Formation energy as the selection criterion among crystals that contain zirconium

Among 14 crystals that contain zirconium, one with a formation energy of -3.08 eV/atom, within 0.10 eV/atom, was sought. Candidates were calculated one after another with r2SCAN in the unnamed plane-wave code. The mean nearest-neighbour distance of each candidate was known from earlier calculations and is listed below.

```
candidate      structure  mean nearest-neighbour distance (Å)
Zr4GeO10            Immm                                2.139
ZrWC2             P4/mmm                                2.239
Ba4ZrHfPb2O12     I4/mmm                                2.275
ZrV3CN3             Amm2                                2.032
ZrHfN2            P4/mmm                                2.277
ZrTiO4              Pnc2                                1.910
SrZrAg2Te4          Cmm2                                2.839
Zr3Hf3N8            Imm2                                2.121
Zr3Ti3SiGe2        P-62m                                2.681
ZrHf2N              Cmmm                                2.236
Zr2HfTiSi8            Cm                                2.537
ZrHf2AlN          Cmc2_1                                2.367
ZrSi3O8            P-4m2                                1.638
Zr2TiN3            P-3m1                                2.223
```

Earlier results for crystals that contain zirconium showed that those with a larger mean nearest-neighbour distance mostly had a higher formation energy. This trend guided the choice of candidates.

1. The search began with SrZrAg2Te4, which gave -0.86 eV/atom.
2. Too high. A smaller mean nearest-neighbour distance was sought, and Zr2TiN3, at 2.223 Å, gave -1.90 eV/atom.
3. Since the value exceeded the target, ZrV3CN3 was chosen for its smaller mean nearest-neighbour distance of 2.032 Å. Its result was -1.14 eV/atom.
4. The rule of thumb failed for ZrV3CN3, whose result lay further from the target. The mean nearest-neighbour distance was therefore not the whole story, and the search proceeded. Since the value exceeded the target, ZrSi3O8 was chosen for its smaller mean nearest-neighbour distance of 1.638 Å. Its result was -3.06 eV/atom.

The match was found here, after four runs.